For NbW5 (Cmmm), the question is which pressure brings the volume per atom to 15.956 Å³, within 0.030 Å³. This is answered by calculations with PBEsol in the unnamed code. Runs are limited to 0, 3, 6 and 12 GPa, and no intermediate settings are available.

A first calculation is made at 6 GPa and gives 15.628 Å³. Physically, pressure lowers the volume per atom. As the value so far is too low, the next run was made with 0 GPa, which yields 15.938 Å³. The deviation from the target is now within the tolerance. In all, two runs were made.